**Screening crystals that contain lead for a target formation energy**

The goal is a crystal with a formation energy of -2.811 eV/atom, within 0.100 eV/atom, from a pool of 14 crystals that contain lead. Calculations with PBEsol, run in VASP, check the candidates one by one.

Each candidate's mean nearest-neighbour distance has been calculated before. The values are as follows.

| candidate | mean nearest-neighbour distance (Å) |
|---|---|
| CdFeNiPb (P4mm) | 2.7290 |
| BaTi2PbO6 (Amm2) | 2.0303 |
| PbSb2O6 (R3) | 2.0574 |
| CaMgPb2P4 (I-4) | 2.6080 |
| RbPb2IO6 (Fm-3m) | 2.1723 |
| MgSc2PbO6 (Imm2) | 2.0436 |
| Pb5Se4S (R3m) | 2.8182 |
| RuPbTeO3 (Amm2) | 2.1311 |
| BaHf2PbS6 (P4/mmm) | 2.6577 |
| KPb2BiO6 (I-42m) | 2.2554 |
| AlPbS2F (P4/mmm) | 2.3158 |
| SrTiPb2O6 (P4mm) | 2.0955 |
| Zr3HfPb4O12 (I4mm) | 2.1294 |
| ZnPbS2 (I4/mcm) | 2.5492 |

The search is guided by earlier results for crystals that contain lead, in which a larger mean nearest-neighbour distance usually came with a higher formation energy.

The first candidate is MgSc2PbO6, with a formation energy of -2.538 eV/atom. The value is above the target, so the next choice is BaTi2PbO6, with a smaller mean nearest-neighbour distance of 2.0303 Å, and it gives -2.815 eV/atom. The value lies within the tolerance, which makes this crystal the answer to the search.